### Density of ZnPb2Te3 (I4/mmm) versus pressure: search for a target value

For ZnPb2Te3 (I4/mmm), the pressure giving a density of 7.57 g/cm³ (within 0.02 g/cm³) is determined by PBE calculations in CP2K 2026.2. Calculations are available only at 0, 0.5, 1 and 2 GPa.

Starting at 0 GPa, the result is 7.37 g/cm³. The value so far is too low. Since pressure raises the density, the next setting is 0.5 GPa, which gives 7.48 g/cm³. A straight line through the last two runs reaches the target at about 0.91 GPa. The nearest available setting, 1 GPa, gives 7.57 g/cm³. This satisfies the target within tolerance, and the search ends.